At which biaxial strain in the (0001) plane does Mo4Se7S (P3m1) reach a volume per atom of 18.662 Å³, to within 0.050 Å³? This is settled by PBE+D3(BJ) calculations run in VASP 6.6.1. Available settings for the runs: -3.6, -2.4, -1.2 and 0 %, and no others.

Starting point 0 % yields 19.409 Å³.
Current result is too high, and stretching a crystal usually gives it more volume. That points to −2.4 %, which comes out at 18.673 Å³.
Close enough to 18.662 Å³. Done after two runs.